Calculations with PET-OMAD-S in UPET 0.3.1 are made one candidate at a time, to find which of 11 crystals of two elements has a longitudinal speed of sound of 6.365 km/s, within 0.200 km/s. For every candidate, the mean atomic mass is known in advance, as follows.

| candidate | structure | mean atomic mass (u) |
|---|---|---|
| TiS | WC type | 39.96 |
| Ag2Bi | R-3m | 141.57 |
| IrRu | WC type | 146.64 |
| V2O3 | R-3m | 29.98 |
| CoB | Pnma | 34.87 |
| VN | rock salt | 32.47 |
| Si5C | P3m1 | 25.41 |
| Cu4Au3 | Imm2 | 120.73 |
| AlNi | P4/mmm | 42.84 |
| SrPb3 | Cu3Au type | 177.30 |
| InAu2 | I4/mmm | 169.59 |

Previous results offer a hint for crystals of two elements: where the mean atomic mass is higher, the longitudinal speed of sound is mostly lower. A calculation for VN opens the search and yields 9.069 km/s. Since the value is above the target, Cu4Au3 follows, its mean atomic mass of 120.73 u being higher. It returns 3.746 km/s. To bring the value up, a crystal with a lower mean atomic mass is chosen: AlNi, at 42.84 u. It gives 6.259 km/s. This crystal fits, and the search ends here.